For TaNb3As2P2 (Pmm2), the aim was to find the biaxial strain in the (001) plane at which the density reaches 8.461 g/cm³, to within 0.020 g/cm³. The calculations were made with r2SCAN in VASP 6.6.1. The calculations can only be carried out at -3.6, -2.4, -1.2 and 0 %, so the answer is limited to these settings.

A first run at 0 % gave a value of 8.344 g/cm³. With the result too low, I relied on the fact that stretching a crystal usually lowers its density. That points towards -1.2 %, which gave 8.451 g/cm³. The target is therefore reached at -1.2 %, where the value is 8.451 g/cm³. This required two runs.